Finding the strain along [001] under uniaxial stress that gives Mn3Ge (Cu3Au type) a chosen magnetocrystalline anisotropy per volume

The question is at which strain along [001] under uniaxial stress the magnetocrystalline anisotropy per volume of Mn3Ge (Cu3Au type) reaches -0.763 MJ/m³, within 0.090 MJ/m³. Calculations with PBEsol in VASP answer it. Values can be obtained at -3, -1.5, 0, +1.5 and +3 %, but not in between.

The search starts at 0 %. This gives 0.000 MJ/m³. The value is too high. The direction is not yet known. A second run at +1.5 % gives -0.403 MJ/m³. A linear estimate from the last two runs puts the target near +2.8 %. The closest available setting is +3 %, which gives -0.794 MJ/m³. With this, the target is reached. Three runs were needed in total.